The aim is the biaxial strain in the (100) plane giving Hf2TiNbC4 (C2/m) a strain normal to the plane of 0.40 %, within 0.09 %, found by PBEsol calculations in the unnamed plane-wave code. The runs are restricted to -1.6, -0.8, +0.8 and +1.6 %.

The search starts at +1.6 %, with -0.90 %. The value so far is too low. Since a crystal that is stretched in a plane usually gets thinner across it, the next run uses +0.8 %, which gives -0.45 %. By a straight line through the two latest runs, the target lies at about -0.71 %, so -0.8 % is next, giving 0.46 %. As this lies within the tolerance, no further runs are needed. The search took three runs.